A search of films that contain tellurium for a specified electron affinity

The task was to identify which of 15 films that contain tellurium has an electron affinity of 3.39 eV within 0.04 eV. The electron affinity was computed successively for individual candidates with HSE06@PBE in GPAW. The crystal structures had previously been relaxed with PBEsol. As a starting point, the table below lists the band gap of each candidate as obtained in earlier calculations.

```
candidate          crystal structure                    film  band gap (eV)
Zn2TeSe(11-20)                   R3m                   6.2 Å           2.45
Cs2TeI6(111)                   Fm-3m                  13.4 Å           1.98
GaInTeS(100)                  Pmn2_1                   8.2 Å           0.90
Be3Te2S(110)                       –  12 Å, S at the surface           2.29
MgZn2Te3(11-20)                 P3m1                   8.7 Å           2.84
ZnCd2Te2Se(11-20)               P3m1                   4.4 Å           2.77
Na2Li2TeSe(11-20)                R3m                  11.8 Å           2.99
Ge2SnTe3(010)                     Cm                   6.4 Å           0.86
Ge3TeSeS(010)                     Cm                   7.9 Å           1.25
Cd2TeSe(11-20)                   R3m                   4.5 Å           2.67
Cd3TeSeS(010)                     Cm                   8.7 Å           2.29
SnPbTeSe(11-20)                  R3m                   4.4 Å           1.51
Pb2TeS(11-20)                   P3m1                   4.3 Å           1.63
Te8S(100)                         C2                   3.7 Å           1.65
YAgTe2(100)                  P-42_1m                  13.8 Å           1.61
```

Among films that contain tellurium, a larger band gap has mostly been found together with a smaller electron affinity in earlier results, and the selection of candidates was guided accordingly. The first candidate, Ge2SnTe3(010), gives an electron affinity of 3.92 eV. As the result exceeds the target, we turned to a crystal with a larger band gap, namely SnPbTeSe(11-20) (1.51 eV), which yields 3.40 eV. With the tolerance met, this crystal is identified as the one sought.